### Which of the crystals that contain iodine has the wanted band gap

The question is which of these 12 crystals that contain iodine has a band gap of 0.396 eV, within 0.070 eV. The band gap is calculated with rev-vdW-DF2 in VASP, one candidate at a time.

Here is the formation energy of each candidate, taken from earlier calculations:

| candidate | structure | formation energy (eV/atom) |
|---|---|---|
| Ag2PbSbI | P3m1 | −0.12 |
| ScInBiI | P-6m2 | −0.52 |
| SnPbI2Br2 | Pm | −0.97 |
| Co2I3Cl3 | Amm2 | −0.60 |
| NbAsI | P-6m2 | −0.27 |
| NbPI | P-6m2 | −0.31 |
| MgZn3I8 | P-3m1 | −0.93 |
| SrPbAsI | R3m | −1.11 |
| CrPI | R3m | 0.02 |
| SrPbSbI | R3m | −1.03 |
| NiPbI4 | C2/m | −0.61 |
| Ru2I3Cl3 | Amm2 | −0.54 |

Among crystals that contain iodine, a higher formation energy has mostly gone with a smaller band gap in earlier results, so the next candidate is chosen accordingly.

1. First up is Ru2I3Cl3. Its band gap comes out at 0.000 eV.
2. To bring the value up, the next candidate has a lower formation energy: NiPbI4 (−0.61 eV/atom). The result is 0.367 eV.

That result is within the tolerance of the target, so this is the crystal the search was after.